Target: c-axis phonon-limited hole mobility at 300 K of SnS2 (CdI2 type) equal to 92 cm²/(V s), within 4 cm²/(V s). The pressure needed is found from PBE+D3(BJ) calculations in Quantum ESPRESSO. For the mobility, the bands were fitted to HSE06 in VASP, and the electron–phonon couplings come from a GGA in Quantum ESPRESSO. Calculations can be carried out at 0, 1.5, 3, 4.5 and 6 GPa and at no other settings.

At 0 GPa, 41 cm²/(V s) is obtained. With the first value too low and the first setting already at the edge of the range, all remaining candidates lie on one side. The run at 3 GPa followed, giving 93 cm²/(V s). The target of 92 cm²/(V s) is met at 3 GPa (93 cm²/(V s)). Total: two runs.